We look for a crystal with a change in volume per atom of -1.022 %, allowing 0.070 %, among 10 point defects in crystals that contain selenium. One candidate at a time is calculated with PBE+D3(BJ) in the unnamed plane-wave code. The table below lists the distance to the site's neighbours of each candidate, taken from earlier calculations.

\begin{tabular}{lrrr}
\hline
candidate & crystal structure & defect & mean distance to neighbours (Å) \\
\hline
W4Te3Se5 & Cm & P-doped, cell of 24 atoms & 2.4118 \\
TiSe2 & CdI2 type & Sb-doped, cell of 27 atoms & 2.8052 \\
W2TeSe3 & P3m1 & 25\% P & 2.4228 \\
InSe & R3m & S-doped, cell of 28 atoms & 2.5503 \\
ZrPtSe2S2 & P-3m1 & Sb-doped, cell of 48 atoms & 2.9196 \\
Al2Ga2Se3S & P3m1 & 25\% Cl & 2.6679 \\
WMo3Se4S4 & Cm & 8.33\% V & 2.3930 \\
Se & P3\_221 & 3.7\% Sb & 2.6709 \\
Al3Ga5Se8 & P3m1 & Cd-doped, cell of 64 atoms & 2.6055 \\
Al3Tl3TeSe5 & Cm & Ge-doped, cell of 36 atoms & 2.7101 \\
\hline
\end{tabular}

For point defects in crystals that contain selenium, previous results suggest a simple guide: where the distance to the site's neighbours is larger, the change in volume per atom is mostly larger as well. The candidates are picked with this in mind.

1. The first calculation, for Ge-doped Al3Tl3TeSe5, gives a change in volume per atom of 0.266 %.
2. That is too high, so the next candidate has a smaller distance to the site's neighbours: S-doped InSe, with 2.5503 Å. It gives -0.707 %.
3. Because this is too high, we try W2TeSe3 with 25% P, which has a smaller distance to the site's neighbours (2.4228 Å), and obtain -1.834 %.

After three runs, the search ends without a match. The results so far and the rule that guided the search place the wanted crystal at a distance to the site's neighbours between 2.4228 Å and 2.5503 Å, yet none of the untried candidates falls in that range. The closest result was that of S-doped InSe, at -0.707 %.